This experiment searches 10 crystals of space group C222 for a minimum direct gap of 2.871 eV, with a tolerance of 0.100 eV. The minimum direct gap of each candidate is obtained separately with PBEsol in CP2K 2026.2. Structural relaxation preceded these calculations and was done with r2SCAN.

Known mean atomic mass of the candidates:

| candidate | mean atomic mass (u) |
|---|---|
| Si2SnO6 | 30.10 |
| Si2GeO6 | 24.98 |
| TiSi2O6 | 22.23 |
| AlGa5P6 | 46.79 |
| HfSn3O8 | 55.22 |
| ZrHf2TiO8 | 52.01 |
| Zr3HfO8 | 48.35 |
| HfSi3O8 | 32.56 |
| HfTi3O8 | 37.51 |
| Si2CO6 | 18.24 |

Earlier results for crystals of space group C222 show that those with a higher mean atomic mass mostly have a smaller minimum direct gap. This guides the choice of candidates. The first candidate is Zr3HfO8, and its minimum direct gap comes out at 4.016 eV. Above target. Next: HfSn3O8, higher mean atomic mass (55.22 u). Result: 2.420 eV. A straight line through the last two results puts the target at a mean atomic mass of about 53.28 u. Of the remaining candidates, ZrHf2TiO8 (52.01 u) comes nearest, and it gives 2.924 eV. The crystal sought has thus been found, and the search is complete.